**Finding the strain along [11-20] under uniaxial stress at which AlN (wurtzite) reaches a target mean nearest-neighbour distance**

This section seeks the strain along [11-20] under uniaxial stress that brings the mean nearest-neighbour distance of AlN (wurtzite) to 1.8951 Å, within 0.0010 Å. The calculations are done with PBE in Quantum ESPRESSO 7.5. Within this work, runs are possible at -4.5, -3, -1.5 and 0 % and at no other settings.

With 0 % as the first setting, the result is 1.9041 Å.

It is known that stretching a crystal usually moves its atoms apart. With the present value too high, the next run therefore uses −1.5 %, which yields 1.8957 Å.

Since this result is close enough to the target of 1.8951 Å, the search ends.